For Ti3Ta2NbC6 (P3m1), the aim was to find the biaxial strain in the (0001) plane at which the density reaches 8.43 g/cm³, to within 0.01 g/cm³. The calculations were made with PET-MAD-S 1.6 in UPET. The calculations can only be carried out at 0, +0.8, +1.6 and +2.4 %, so the answer is limited to these settings.

At +1.6 %, the first calculation gave 8.51 g/cm³. It is known that stretching a crystal usually lowers its density. As the value was too high, the next run used +2.4 %, and the result was 8.42 g/cm³. With this result the target is met within the tolerance, after two runs.